We want to know the biaxial strain in the (001) plane for which the density of ScBSe3 (I-4m2) comes to 4.61 g/cm³ within 0.02 g/cm³. Calculations with PET-MAD-S 1.6, carried out in UPET, will tell us. For this task, the runs have been set up at -1.5, 0, +1.5 and +3 % and at no other settings.

At 0 %, where we start, the calculation gives 4.71 g/cm³. Since the value is too high and stretching a crystal usually lowers its density, there is no need to test settings on the other side. The next run, at +1.5 %, produces 4.60 g/cm³. This result is within the tolerance, which completes the search. Interpolated between the runs, the setting for exactly 4.61 g/cm³ comes out at around +1.36 %.